Among 12 crystals that contain lead, a crystal is sought whose band gap is 2.75 eV, within 0.10 eV. Each candidate is calculated in turn with rSCAN, using GPAW. The structures used were those relaxed previously with PBE, a separate method. Known values of the mean atomic mass for the candidates are as follows.

```
candidate	mean atomic mass (u)
Ca2PbP2 (P-4m2)	69.9
Ge2Pb (P-6m2)	117.5
Si2Ge3Pb (I-4m2)	80.2
Tl2SnPbICl5 (Pmmm)	103.9
Si14GePb (P-42m)	42.1
SnPb (I-4m2)	163.0
Mg3PbF8 (Pm-3m)	36.0
K2CdPbSbP (Pm)	91.8
Zr2Si3Pb (C2/m)	79.0
Li8PbO6 (R-3)	23.9
Si5Ge3Pb4 (P3m1)	98.9
SiGe2PbO8 (C2)	42.4
```

Within crystals that contain lead, earlier data show that crystals with a higher mean atomic mass mostly have a smaller band gap. This is used to direct the search.

1. The calculation for Si5Ge3Pb4, the first candidate, gives a band gap of 0.00 eV.
2. As the value is below the target, Li8PbO6 is tried next, having a lower mean atomic mass (23.9 u). It yields 2.78 eV.

This matches the target of 2.75 eV within the tolerance, so the search is complete.